The Poisson's ratio of BP (wurtzite) should come to 0.1295, within 0.0020. I searched for the biaxial strain in the (11-20) plane that does this, using PBEsol in Quantum ESPRESSO 7.5. The calculations can only be done at 0, +0.8, +1.6 and +2.4 %, so those are the values to pick from.

At 0 %, the result was 0.1353.
My first run was at an end of the range. The value came out too high. That leaves settings on one side only, so I moved to +1.6 %. It gives 0.1145.
A straight line through the two latest results hits the target near +0.45 %. The nearest setting is +0.8 %, and there the result was 0.1251.
The search ends without a match. The target of 0.1295 lies between the results for 0 % and +0.8 %, which are neighbouring settings. Both miss the tolerance. +0.8 % comes closest, with 0.1251. A line between the two points gives about +0.45 %.